At which strain along [111] under uniaxial stress does the mean nearest-neighbour distance of Al2Au (antifluorite) come to 2.6491 Å, within 0.0002 Å? To answer this, optB88-vdW calculations are run in SIESTA at several settings. No run can be made at settings other than -1, -0.5, 0, +0.5 and +1 %.

Starting at 0 %, the calculation returns 2.6483 Å. The next setting follows from the fact that stretching a crystal usually moves its atoms apart. Since the value so far is too low, the run is made at +1 %, and the result is 2.6492 Å.

This result is within the tolerance, so the search ends here. An interpolation between the runs puts the point of exactly 2.6491 Å at about +0.889 %.